**Selecting from crystals of three elements by elastic constant C11**

Which of 12 crystals of three elements has an elastic constant C11 of 290.2 GPa, within 10.0 GPa? We calculate the elastic constant C11 with PET-MAD-S 1.6 in UPET 0.3.1, one candidate at a time. Each candidate already has a calculated mean nearest-neighbour distance. The values are these:

| candidate | structure | mean nearest-neighbour distance (Å) |
|---|---|---|
| Hg5Te4Se | I-4 | 2.7713 |
| SiPbAs2 | I-42d | 2.5230 |
| Nb2Se8I | I422 | 2.5206 |
| ThGeSe | I4/mmm | 2.9931 |
| Al4PN3 | P3m1 | 1.9431 |
| TiAl2Rh | P3m1 | 2.6183 |
| Zn6AlBi | R-3m | 2.6414 |
| Ti5W3C4 | R3m | 2.1037 |
| NaInH4 | R-3m | 2.0474 |
| Ru4SiPb3 | R3 | 2.5117 |
| Li3TlTe3 | Pm-3m | 3.0006 |
| B4P3N | R3m | 1.8179 |

Earlier results for crystals of three elements show a trend: as the mean nearest-neighbour distance grows, the elastic constant C11 mostly falls. This trend steers the choice of the next candidate.

The search begins with NaInH4, whose elastic constant C11 is 46.5 GPa. The result stays under the target. The next candidate, B4P3N, has a smaller mean nearest-neighbour distance (1.8179 Å) and gives 352.4 GPa. The last two results, joined by a straight line, call for a mean nearest-neighbour distance near 1.8646 Å. Among the candidates left, Al4PN3 at 1.9431 Å comes nearest and gives 243.8 GPa. No candidate is left to try in the range that matters. The rule guiding the search, together with the results so far, puts the mean nearest-neighbour distance of the wanted crystal between 1.8179 Å and 1.9431 Å. The closest value so far is 243.8 GPa, for Al4PN3. The search ends here.